Among 12 crystals of four elements, we search for one whose Debye temperature equals 218.02 K to within 20.00 K. Each candidate is calculated in turn with MACE-MPA-0 in MACE 0.3.16. As a starting point, the following table gives the volume per atom of each candidate, taken from earlier calculations.

| candidate | volume per atom (Å³) |
|---|---|
| Zr3NbC2N2 (R-3m) | 12.17 |
| LiCdPO4 (I-4) | 13.82 |
| ZrNbNi4Si4 (Cmmm) | 13.28 |
| GaIn5As2N4 (Cm) | 18.78 |
| Sr2TiBiO6 (P4/mmm) | 14.44 |
| TiCr2WC2 (P4mm) | 10.84 |
| Al2Ga5InAs8 (Cm) | 24.28 |
| Zr4HfCN4 (R-3m) | 12.28 |
| GaCd2AgSe4 (I-42m) | 28.02 |
| ScCdSbS (R3m) | 30.95 |
| ZnSnSbP (Pmm2) | 27.50 |
| TiCo2SnO6 (R3) | 11.26 |

Earlier results for crystals of four elements show that those with a larger volume per atom mostly have a lower Debye temperature. This trend guides the choice among the candidates. The first candidate is GaCd2AgSe4, and its Debye temperature comes out as 177.05 K. As the value is too low, the next candidate should have a smaller volume per atom. For Al2Ga5InAs8, with 24.28 Å³, the calculation gives 290.66 K. A linear estimate from the last two results suggests a volume per atom near 26.67 Å³. The closest remaining candidate is ZnSnSbP, with 27.50 Å³, which yields 218.38 K. With ZnSnSbP at 218.38 K, the target is met.